Sought: the biaxial strain in its plane that gives WS2 (single layer) an electron affinity of 4.35 eV ± 0.03 eV. Method: PBEsol. Program: GPAW. Calculations are available only at 0, +0.75, +1.5 and +3 %.

At +0.75 %, the calculation yields 3.94 eV. The value falls short of the target. One run does not show which way to go, so the next is at +1.5 %, giving 4.08 eV. By a linear estimate from the two latest runs, the target lies at about +2.95 %. The run is made at +3 %, the nearest possible setting, and gives 4.34 eV. This satisfies the tolerance for the target value 4.35 eV, and the search ends after three runs.

All runs described above are listed below in the order in which they were carried out.

```
strain (%),electron affinity (eV)
0.75,3.94
1.5,4.08
3,4.34
```